**On the strain along [0001] under uniaxial stress at which GaAlN2 (P3m1) attains a set band gap**

The search concerns GaAlN2 (P3m1): which strain along [0001] under uniaxial stress gives a band gap of 3.163 eV, within 0.020 eV? It is carried out with LDA in SIESTA 5.4.2. Runs are restricted to the settings -1, 0, +1 and +2 %.

At 0 %, the first result is 3.076 eV. This is too low. With one run, the direction is not yet known, so a second run is made at +1 %, giving 2.974 eV.

A straight line through the two latest results meets the target at about -0.9 %. The setting -1 % is taken as nearest and gives 3.170 eV. This is within the tolerance of the target, and the search ends.

The runs are collected in the following table, in the order in which they were carried out.

| strain (%) | band gap (eV) |
|---|---|
| 0 | 3.076 |
| 1 | 2.974 |
| -1 | 3.170 |